The aim was to find the pressure at which the lattice parameter a of BaCaHf2O6 (P4/mmm) came to 5.779 Å, within 0.005 Å. The runs used PET-OMAD-S in UPET 0.3.1. Only a fixed set of settings was available for the simulations: 0, 3, 6 and 9 GPa.

The search began at 0 GPa, which gave 5.812 Å. With the current value too high, the search drew on a basic fact: pressure usually shortens the lattice parameters. Following it, the next run was made at 3 GPa and gave 5.779 Å. That settled it. The result lay within the tolerance, and two runs had been enough.